# The thickness of a film with (001) faces at which CaC2 (I4/mmm) reaches a given minimum direct gap

Search for the thickness of a film with (001) faces that brings the minimum direct gap of CaC2 (I4/mmm) to 2.8 eV, within 0.1 eV. The values are calculated with r2SCAN in the unnamed code. Only the following settings are available: 6.3, 9.5, 12.7 and 15.8 Å.

The search begins at 12.7 Å, with a result of 2.0 eV. Too low. A single run cannot tell which way to go. The next run is at 6.3 Å: 2.7 eV. The tolerance is met. The search stops here.